The task is to find, among 12 crystals that contain vanadium, a crystal whose degree of spin polarisation near the Fermi level is 73.6 % to within 2.0 %. Candidates are computed one by one with PBEsol in the unnamed plane-wave code. For reference, the table below lists the mean nearest-neighbour distance of every candidate, taken from earlier calculations.

| candidate | structure | mean nearest-neighbour distance (Å) |
|---|---|---|
| Ca2VSnO6 | P4/mmm | 2.063 |
| Ca2HfVO6 | P4/mmm | 2.071 |
| Ba2VBiO6 | Pm | 2.043 |
| V2O3 | R-3c | 1.947 |
| VPb2AsO6 | P4/mmm | 2.100 |
| NaVSe2 | R-3m | 2.649 |
| V2Pd3PtGe2 | Pm | 2.594 |
| Ba2VSbO6 | Pm | 1.999 |
| ErVC2 | R-3m | 2.176 |
| LiVSe2 | R-3m | 2.579 |
| TiV3O6 | R3 | 1.950 |
| VAgSe2 | R-3m | 2.616 |

The choice is guided by what earlier results show for crystals that contain vanadium, namely that a larger mean nearest-neighbour distance mostly comes with a higher degree of spin polarisation near the Fermi level.

For the first candidate, VAgSe2, the calculation gives 99.2 %. The value exceeds the target, so we turn to a crystal with a smaller mean nearest-neighbour distance. For ErVC2, at 2.176 Å, the result is 86.8 %. The result lies above the target. We therefore move to Ba2VBiO6, with a smaller mean nearest-neighbour distance of 2.043 Å, and obtain 73.3 %. The search is therefore over: this crystal meets the requirement.